Finding the share of Mo replaced by Nb that gives MoS2 (P6_3/mmc) its target lattice parameter a

At which share of Mo replaced by Nb does the lattice parameter a of MoS2 (P6_3/mmc) hit 3.295 Å, within 0.008 Å? We find out by running r2SCAN+D3(BJ) calculations in the unnamed code. We can run the calculations at 0, 25, 50, 75 and 100 % and at no other settings.

The first run, at 25 %, gives 3.216 Å. This falls short of the target, but from one run the direction is unclear. A run at 50 % gives 3.262 Å.

A straight line through the last two runs reaches the target at about 68 %. The nearest available setting is 75 %, which gives 3.298 Å. Close enough to the target of 3.295 Å, so we are done after three runs.

To keep things easy to follow, all runs so far are collected below in the order they were done.

| share replaced (%) | a (Å) |
|---|---|
| 25 | 3.216 |
| 50 | 3.262 |
| 75 | 3.298 |